The aim was to find, among 12 crystals with the cubic perovskite structure, a crystal with a minimum direct gap of 8.981 eV within 0.300 eV. Calculations used HSE06@PBE in GPAW, one candidate after another. We took the structures from earlier relaxations with PBE.

For each candidate, the table gives the known mean atomic mass.

```
candidate  mean atomic mass (u)
MgHfO3                     50.2
CsMgF3                     42.8
CsBaI3                    130.2
MgSnO3                     38.2
SiPbO3                     56.7
RbGeI3                    107.8
RbMgF3                     33.4
SrHfO3                     62.8
CaHfO3                     53.3
CaLiF3                     20.8
BaZrO3                     55.3
TaAgO3                     67.4
```

The choice of candidates followed a trend from earlier results for crystals with the cubic perovskite structure. In these, the minimum direct gap mostly falls as the mean atomic mass rises. For MgHfO3, the first candidate, the minimum direct gap is 2.680 eV. The value is too low. The next candidate, CaLiF3, has a lower mean atomic mass of 20.8 u and gives 9.130 eV. This is the crystal that was sought.